## Tuning the work function of VO2 (Pnma) by thickness of a film with (100) faces

This section determines the thickness of a film with (100) faces at which the work function of VO2 (Pnma) reaches 5.40 eV, within 0.01 eV, using WC calculations in SIESTA. A relaxation with r2SCAN preceded these calculations and supplied the crystal structures. Runs can be carried out at 4.6, 9.3, 13.9 and 18.5 Å, and at no other setting.

At 13.9 Å, the initial run gives 5.60 eV.

As the value exceeds the target and the direction of change is not yet known, a further run at 4.6 Å is made. It yields 5.40 eV.

The result therefore matches the target of 5.40 eV within the tolerance, and no further runs are needed.